The mean nearest-neighbour distance of ZnGeN2 (R3m) depends on the strain along [0001] under uniaxial stress. Runs with PET-OMAD-S+D3(BJ) in UPET are used to find where it comes to 1.8578 Å, within 0.0005 Å. Runs can only be done at -2, -1, 0, +1 and +2 %. Nothing in between is available.

A first run at 0 % gives a value of 1.8629 Å. The value so far is too high. Since stretching a crystal usually moves its atoms apart, the next run moves to −2 %, which gives 1.8577 Å. The target of 1.8578 Å is met within the tolerance, and the search finishes after two runs.